## A crystal with a target band gap from a set of crystals of space group P-1 that contain oxygen

The aim is to find which of 17 crystals of space group P-1 that contain oxygen has a band gap of 3.597 eV, within 0.200 eV. The band gap is calculated with PBEsol in SIESTA 5.4.2, one candidate at a time.

The table lists the known mean atomic mass of every candidate.

```
candidate   mean atomic mass (u)
MgSn3O4                     55.6
Na4SnO4                     30.5
HfSiSn2O8                   47.7
Zr2HfTiO8                   44.7
BaSrCu2O4                   52.0
Sr5Sb3O12                   49.8
ZrHf3O8                     62.9
HfSi2SnO8                   40.1
WMoO6                       47.0
K4SnO4                      37.7
BaCdAs2O7                   46.5
MgWH2O5                     32.2
Sr5Sb2PO12                  45.2
MgMoH2O5                    22.5
HfSiGeSnO8                  43.8
ZnSn3O4                     60.7
KLi3GeO4                    21.8
```

For crystals of space group P-1 that contain oxygen, earlier results show that a higher mean atomic mass mostly goes with a smaller band gap, and the choice of candidates follows this.

The first candidate is Na4SnO4, with a band gap of 2.178 eV.

This is too low, so a crystal with a lower mean atomic mass is next: KLi3GeO4, at 21.8 u. It gives 3.565 eV.

With the target of 3.597 eV met within tolerance, this crystal ends the search. In total, two runs were made.